**Searching crystals that contain hafnium for a wanted formation energy**

Among 9 crystals that contain hafnium, I'm looking for one whose formation energy comes to -1.0590 eV/atom, within 0.0300 eV/atom. Method: SevenNet-0 in SevenNet, one candidate per run. We already have the mean nearest-neighbour distance for all candidates from earlier calculations:

\begin{tabular}{lr}
\hline
candidate & mean nearest-neighbour distance (Å) \\
\hline
Zr2HfSi3O12 (P2) & 1.73 \\
Hf2TiSnO8 (P2) & 2.00 \\
HfSi2O6 (C222) & 1.66 \\
KScHf2O6 (Amm2) & 2.10 \\
HfTiSi2O8 (Pmmm) & 1.86 \\
Sr3HfPb2O9 (Cmmm) & 2.23 \\
Sr2HfPbO6 (I4/m) & 2.20 \\
ZrHfTi2Se8 (C222) & 2.58 \\
HfSi3PbO9 (P-6c2) & 1.74 \\
\hline
\end{tabular}

The choice leans on earlier results for crystals that contain hafnium, where a larger mean nearest-neighbour distance has mostly meant a higher formation energy. Candidate 1 is KScHf2O6, with a formation energy of -3.1621 eV/atom. That's too low, so next is a crystal with a larger mean nearest-neighbour distance: Sr3HfPb2O9, at 2.23 Å. It gives -2.2348 eV/atom. The result is below the target, so the next candidate should have a larger mean nearest-neighbour distance. ZrHfTi2Se8 has 2.58 Å and comes out at -1.0745 eV/atom. That is the one. Finished after three runs.